**Maximum zone-centre phonon frequency without LO shift among crystals that contain antimony**

The search looked for a maximum zone-centre phonon frequency without LO shift of 706 cm⁻¹, within 20 cm⁻¹, among 11 crystals that contain antimony. Each candidate was calculated in turn in UPET 0.3.1 at the PET-OMat-S level.

The mean nearest-neighbour distance of each candidate, known from earlier calculations, was as follows.

| candidate | structure | mean nearest-neighbour distance (Å) |
|---|---|---|
| CoSnSb2 | R3m | 2.5631 |
| BiSbTe2Se | Cm | 2.9794 |
| AlIn2SbN2 | P3m1 | 2.1719 |
| Al2Ga3Sb3P2 | Cm | 2.4870 |
| NaFe2Sb2 | I4/mmm | 2.7317 |
| B6Sb5N | P3m1 | 2.1163 |
| Li2InSb | P4/mmm | 2.9808 |
| B5Sb3As2 | Imm2 | 2.1540 |
| Ga2InSb3 | P6_3mc | 2.7263 |
| Ni4CuSn2Sb | I4/mmm | 2.5227 |
| Zn3Sb2 | P4_2/nmc | 2.6814 |

Earlier results for crystals that contain antimony showed that those with a larger mean nearest-neighbour distance mostly had a lower maximum zone-centre phonon frequency without LO shift, and this guided the choice of candidates.

First, B6Sb5N was taken, giving a maximum zone-centre phonon frequency without LO shift of 916 cm⁻¹. The result was too high, so a crystal with a larger mean nearest-neighbour distance was taken next: Ni4CuSn2Sb, whose mean nearest-neighbour distance is 2.5227 Å. It gave 227 cm⁻¹. Taking a linear estimate through the two latest results, the target corresponded to a mean nearest-neighbour distance of about 2.2402 Å. AlIn2SbN2 came nearest with 2.1719 Å and gave 705 cm⁻¹. This was the crystal sought, and the search ended after three runs.